Determination of the pressure that yields a target volume per atom in AlGa3Sb2N2 (Cm)

For AlGa3Sb2N2 (Cm), the pressure is sought at which the volume per atom comes to 18.303 Å³, with a tolerance of 0.080 Å³. The runs are PBEsol calculations performed in SIESTA 5.4.2. The set of settings at which runs are possible is limited to 0, 1.5, 3 and 4.5 GPa.

A first calculation at 4.5 GPa gives 16.683 Å³.

The current value is too low. It is known that pressure lowers the volume per atom. The search therefore moves to 3 GPa, which yields 17.062 Å³.

The last step was in the correct direction but too small. A further step to 1.5 GPa yields 17.585 Å³.

Linear estimation from the last two results places the target near -0.6 GPa. The closest setting available is 0 GPa, where the value is 18.276 Å³.

With this result inside the tolerance, the search ends.